## Selection of a crystal by effective hole mass from crystals that contain tin

The aim is to find which of 10 crystals that contain tin has an effective hole mass of 0.75 mₑ, within 0.04 mₑ. The effective hole mass is calculated with TASK in GPAW, one candidate at a time. Structural relaxation preceded these calculations and was done with HSE06. Earlier calculations give the band gap of each candidate, listed below.

```
candidate     structure  band gap (eV)
SnPb5Te6           C2/m            1.3
ZrSiGeSnO8        I-4m2            4.7
SnS2              I-42d            3.2
Ca2SnO4          I4/mmm            4.9
SnO2             rutile            2.8
HfCd2Cu4SnS8       Amm2            1.2
SnSe2             I-42d            2.5
ZnSnPbSe3          P3m1            1.5
CdCu2SnS4         I-42m            0.8
ZrSnPb2O6          Pmm2            4.1
```

The choice is guided by earlier results for crystals that contain tin: where the band gap is larger, the effective hole mass is mostly larger as well.

First, CdCu2SnS4 is calculated: 0.42 mₑ.

Since the value falls short of the target, ZnSnPbSe3 follows, with a larger band gap (1.5 eV) and a result of 0.65 mₑ.

Too low, so we move to a larger band gap: SnSe2, with 2.5 eV, gives 0.73 mₑ.

This is within tolerance of the target, 0.75 mₑ, so this crystal is the one sought. The search took three runs.